Selection of crystals that contain iron by mean nearest-neighbour distance

Among 11 crystals that contain iron, one is sought whose mean nearest-neighbour distance lies within 0.0030 Å of 2.5365 Å. Candidates are calculated one after the other, using EAM in LAMMPS. For all candidates, the mean atomic mass is known in advance. It is listed here.

```
candidate,structure,mean atomic mass (u)
Fe3CoNiPd,Cm,65.3
Fe9CoPt2,C2/m,79.3
FeCoPt2,R3m,126.2
FeNi2Pt,P4/mmm,92.1
FeNi,Fmmm,57.3
Fe3Pd,Fm-3m,68.5
Fe2Ni3,I4/mmm,57.6
Fe4Ni,I4/m,56.4
Fe3Ni4Pd4Pt,Pmm2,85.3
FeCo6Pt,Fm-3m,75.6
Fe2Ni2PdPt3,Pmm2,115.1
```

Earlier results for crystals that contain iron show that a higher mean atomic mass mostly goes with a larger mean nearest-neighbour distance. This guides the choice of candidates.

Starting with FeNi gives 2.4999 Å. Below the target. The search turns to Fe9CoPt2, whose mean atomic mass is 79.3 u, a higher value. Its result is 2.4463 Å. The result for Fe9CoPt2 moved away from the target, against the rule of thumb. The mean atomic mass is not all that counts. Since the value is too low, we pick Fe2Ni2PdPt3, whose mean atomic mass is higher at 115.1 u. The calculation gives 2.5693 Å. Too high. FeNi2Pt is chosen next for its lower mean atomic mass of 92.1 u. The result is 2.5375 Å. This crystal is the one sought. The search ends.